Calculations with PBEsol in the unnamed code were used to find the biaxial strain in the (001) plane at which the density of NbVN2 (Pmm2) came to 7.355 g/cm³, to within 0.020 g/cm³. Runs were available for 0, +0.75, +1.5 and +2.25 %, and only for these.

At +0.75 %, the starting point, the result was 7.393 g/cm³. It is known that stretching a crystal usually lowers its density. With the value too high, +2.25 % was chosen next and gave 7.235 g/cm³. The runs at +0.75 % and +2.25 % fell on opposite sides of the target. A run at +1.5 %, in between, gave 7.313 g/cm³. No setting met the tolerance. The target of 7.355 g/cm³ lay between the results for the neighbouring settings +0.75 % and +1.5 %, but neither was close enough. The closest was +0.75 %, with 7.393 g/cm³, and a straight line between the two results reached the target at about +1.11 %.